Pressure and the elastic constant C33 of PtS (P4_2/mmc)

The aim of this series of runs is to find the pressure at which the elastic constant C33 of PtS (P4_2/mmc) reaches 407 GPa, within 6 GPa. Each run is a PET-OMAD-S calculation in UPET. Because runs are possible only at 0, 2.5, 5, 7.5 and 10 GPa, any setting outside this list lies beyond what the data set can address.

At 0 GPa, the starting point, the calculation yields 291 GPa. The search began at one end of the settings, where the result turned out too low. Only one direction was left open after that, and the following run, at 5 GPa, gave 361 GPa. From a straight line through the previous two points, the target should lie at about 8.3 GPa. The run at 7.5 GPa, the closest setting available, returns 388 GPa. A straight line through the last two runs reaches the target at about 9.3 GPa. The nearest available setting is 10 GPa, and the run there gives 406 GPa. As this lies within the tolerance of the target, the search ended at this point.